We look for the biaxial strain in the (001) plane at which KNbO3 (cubic perovskite) has a minimum direct gap of 2.15 eV (to within 0.01 eV), using PBE in PySCF 2.15.1. The geometries used here come from earlier relaxations with PBEsol. Runs can be performed at -2, -1, 0, +1 and +2 %, but not at any intermediate setting.

Our first run is at 0 % and gives 2.18 eV. Too high so far. To see which way to move, we add a run at +2 %, giving 2.09 eV. By a linear estimate the target lies near +0.7 %. The nearest setting we can use is +1 %, which gives 2.13 eV. The target of 2.15 eV lies between the results for 0 % and +1 %, which are neighbouring settings, but neither is within the tolerance. The closest is +1 %, with 2.13 eV. A straight line between the two results reaches the target at about +0.6 %.